The question addressed here is the biaxial strain in the (001) plane needed for the mean nearest-neighbour distance of Al3InP4 (P-43m) to reach 2.3987 Å within 0.0006 Å. It is answered by PBEsol calculations run in VASP. Calculations are available only at -0.5, 0, +0.5 and +1 %.

A first calculation at +1 % yields 2.4025 Å.

So far the value is too high. It is known that stretching a crystal usually moves its atoms apart. The next run accordingly used +0.5 % and obtained 2.3988 Å. This result, 2.3988 Å at +0.5 %, meets the target of 2.3987 Å, so the search ends after two runs.